At what biaxial strain in the (10-10) plane does CaAuSb (P6_3mc) get a volume per atom of 26.062 Å³, within 0.050 Å³? Calculations with PET-OMat-S in UPET 0.3.1 answer that. Settings other than 0, +0.8, +1.6 and +2.4 % could not be run, so only those values are covered.

Starting at 0 %, the result is 25.451 Å³. The value so far is too low. Since stretching a crystal usually gives it more volume, the next setting to try is +1.6 %, which gave 25.951 Å³. Right direction, not far enough. Going further to +2.4 % gives 26.216 Å³. In the end no available setting works. The target, 26.062 Å³, lies between the results of the neighbouring settings +1.6 % and +2.4 %, and both fall outside the tolerance. +1.6 % is closest, at 25.951 Å³, and a straight-line estimate between the two puts the target near +1.94 %.

If you want to check the numbers, every run is in the table below, in the order of the steps above.

```
strain (%)  volume per atom (Å³)
0                         25.451
1.6                       25.951
2.4                       26.216
```